The aim of this numerical experiment is to find the strain along [001] under uniaxial stress at which the transverse strain of PdSeS (P2_1/c) reaches -2.185 %, within 0.100 %, using rev-vdW-DF2 calculations in VASP. Within the present set of calculations, the setting can take only the values -2, -1, +1 and +2 %, and values in between are not accessible.

A first calculation at +1 % gives a value of -1.855 %.

As the current result is too high and a crystal that is stretched in one direction usually shrinks across it, the search continues on the side this indicates, with +2 %. That run gives -2.369 %.

Between the neighbouring settings +1 % and +2 % the result passes the target of -2.185 %, but neither lies within the tolerance, so no setting is found. The nearest is +2 %, which gives -2.369 %. A linear interpolation between the two results reaches the target at roughly +1.6 %.